**Screening crystals that contain scandium by maximum zone-centre phonon frequency without LO shift**

Task: find, among 11 crystals that contain scandium, a crystal whose maximum zone-centre phonon frequency without LO shift is 314.61 cm⁻¹ (tolerance 20.00 cm⁻¹). Method: PBEsol, program: Quantum ESPRESSO 7.5, one candidate per run.

For each candidate, the bulk modulus is already available from previous calculations:

| candidate | bulk modulus (GPa) |
|---|---|
| Y2ScAlO6 (R-3) | 155.4 |
| Sc2GaN3 (I4/mmm) | 211.1 |
| ScAuTe2 (R-3m) | 42.0 |
| La2ScAlO6 (P4/mmm) | 186.8 |
| Sc2InN3 (I4/mmm) | 201.0 |
| ScGa2InO6 (P3m1) | 179.1 |
| CuScO2 (P6_3/mmc) | 149.5 |
| YScAl2N4 (R3m) | 212.7 |
| ScAl2InN4 (P-42m) | 168.1 |
| Sc3AlO (Pm-3m) | 110.7 |
| ScAlN2 (R3m) | 166.4 |

The choice is guided by earlier results for crystals that contain scandium: in these, a higher bulk modulus mostly comes with a higher maximum zone-centre phonon frequency without LO shift.

1. ScGa2InO6 is calculated first and gives 702.74 cm⁻¹.
2. Too high. Next is a crystal with a lower bulk modulus, namely ScAuTe2 (42.0 GPa), which gives 250.40 cm⁻¹.
3. Too low. Next is a crystal with a higher bulk modulus, namely Sc3AlO (110.7 GPa), which gives 508.01 cm⁻¹.

After three runs, the search stops here. The rule and the results so far place the bulk modulus of the wanted crystal between 42.0 GPa and 110.7 GPa. No untried candidate has a bulk modulus in that range. The closest value came from ScAuTe2, with 250.40 cm⁻¹.